**Adjusting pressure to set the lattice parameter a of HgCdTe2 (P3m1)**

Target: a lattice parameter a of 4.5337 Å (tolerance 0.0070 Å) for HgCdTe2 (P3m1), adjusted through the pressure. Method: PBE, GPAW 26.7.0. Within this data set, the setting takes the values 0, 1, 2 and 4 GPa only.

At 0 GPa, the first calculation yields 4.6780 Å. The result is too high. The side of the next step is fixed by the fact that pressure usually shortens the lattice parameters, and the run at 1 GPa gave 4.6356 Å. From a straight line through the previous two runs, the target is expected at about 3.4 GPa. The next run was therefore made at 4 GPa and gives 4.5335 Å. This is within the tolerance, and the search ends after three runs.

The following table lists all runs in chronological order.

<table>
<tr><th>pressure (GPa)</th><th>a (Å)</th></tr>
<tr><td>0</td><td>4.6780</td></tr>
<tr><td>1</td><td>4.6356</td></tr>
<tr><td>4</td><td>4.5335</td></tr>
</table>